**Formation energy among crystals that contain tantalum**

Here the candidates are 11 crystals that contain tantalum, and the target is a formation energy of -0.5207 eV/atom within 0.0900 eV/atom. We compute it with PBE in Quantum ESPRESSO for one crystal at a time.

For each candidate we already have the mean atomic mass, which is shown here.

| candidate | mean atomic mass (u) |
|---|---|
| TiTa2IrO8 (Imm2) | 60.83 |
| Ti2Ta2CN (Pm) | 80.61 |
| LiTaNbAgO6 (C2) | 48.47 |
| ZrTa6SiC4 (P-6m2) | 104.42 |
| Ta2PtWGe4 (Pm) | 128.92 |
| Ta2NbCN2 (Cm) | 82.47 |
| Li2TaOF5 (P3_1) | 33.98 |
| KTaO3 (cubic perovskite) | 53.61 |
| TaNb2VO10 (P1) | 41.26 |
| HfTa2N3 (P-3m1) | 97.07 |
| TaAsP (C2/m) | 95.62 |

Previous results for crystals that contain tantalum indicate that the formation energy is mostly higher when the mean atomic mass is higher. That helps us choose among the candidates. For TiTa2IrO8, the first crystal we calculate, the formation energy is -2.3556 eV/atom. As the value falls short of the target, the next candidate is chosen with a higher mean atomic mass. This is ZrTa6SiC4 (104.42 u), which yields -0.5300 eV/atom. The search ends here, since this is the crystal we wanted.